### Selection of a crystal by transverse speed of sound from crystals that contain osmium

Which of 8 crystals that contain osmium comes to a transverse speed of sound of 1.35 km/s, within 0.07 km/s, was determined through successive SevenNet-0 calculations in SevenNet, one candidate per run. Values of the volume per atom from earlier calculations are available for all candidates and are given in the table.

```
candidate           volume per atom (Å³)
Os2As2O7 (Fd-3m)                  11.817
Sc2Os2O7 (Fd-3m)                  11.252
ThOs2Ge2 (I4/mmm)                 18.664
Os2Sb2O7 (Fd-3m)                  12.177
HfVMnOs (F-43m)                   14.933
La3Fe4Os4B6 (Fmm2)                13.324
Sr3ZrOsO7 (I4mm)                  14.683
In2Os2O7 (Fd-3m)                  11.917
```

Among crystals that contain osmium, a larger volume per atom has in earlier results mostly gone with a lower transverse speed of sound, which served as a guide in choosing the next candidate. The first candidate is Os2As2O7, whose transverse speed of sound comes out as 3.20 km/s. The value being too high, the search turns to ThOs2Ge2, which has a larger volume per atom (18.664 Å³). Its calculated value is 1.32 km/s. Its result meets the target of 1.35 km/s within the tolerance, which identifies it as the crystal sought.